For V3Fe3Co2 (P-4m2), the biaxial strain in the (001) plane is sought at which a volume per atom of 11.928 Å³ is obtained, with a tolerance of 0.005 Å³. All runs were carried out with MACE-MPA-0 in MACE. The set of settings for which runs are possible is limited to -0.5, 0, +0.5 and +1 %.

The initial run is performed at 0 % and gives 11.957 Å³. The last value was found to be too high. This points to the side of −0.5 %, because stretching a crystal usually gives it more volume, and a value of 11.928 Å³ was obtained with that setting. The result therefore agrees with the target of 11.928 Å³ within the tolerance, so no further runs were made. In total, two runs were required.